**Locating a target formation energy among crystals that contain cobalt**

The search is for a crystal among 13 crystals that contain cobalt whose formation energy is −0.581 eV/atom, within 0.030 eV/atom. Candidates are calculated one at a time with PBEsol in GPAW 26.7.0. Previous calculations provide the mean nearest-neighbour distance for all candidates.

| candidate | mean nearest-neighbour distance (Å) |
|---|---|
| Co3Ir (P-6m2) | 2.4749 |
| Co2P (Pnma) | 2.1695 |
| CoNiIrSi6 (Imm2) | 2.3268 |
| CoRhRu2 (Pmm2) | 2.5749 |
| Co3NiSi8 (Cmmm) | 2.2996 |
| Al4CoPt (P4/mmm) | 2.4789 |
| CoNiSi2 (P2_1) | 2.3243 |
| CdCo (WC type) | 2.7296 |
| La2VCoO6 (P4/mmm) | 2.0464 |
| MnFeCoPt (Pmm2) | 2.4569 |
| Ti2TaNbCo8 (R3m) | 2.4398 |
| LaGa5Co (P4/mmm) | 2.6399 |
| NbAl5Co4 (P4/mmm) | 2.4891 |

Among crystals that contain cobalt, a larger mean nearest-neighbour distance has mostly gone together with a higher formation energy in earlier results, and the choice of candidates follows this trend. The calculation for the first candidate, CoRhRu2, yields 0.073 eV/atom. The value exceeds the target, so the search moves to a smaller mean nearest-neighbour distance, taking Ti2TaNbCo8 (2.4398 Å). Its result is −0.289 eV/atom. The last two results, joined by a straight line, point to a mean nearest-neighbour distance of about 2.3308 Å. The next candidate is CoNiIrSi6, whose mean nearest-neighbour distance of 2.3268 Å comes closest, and it gives −0.539 eV/atom. A linear estimate from the last two results places the target near a mean nearest-neighbour distance of 2.3078 Å. The closest remaining candidate is Co3NiSi8, at 2.2996 Å, which yields −0.563 eV/atom. It is thus the crystal that was looked for.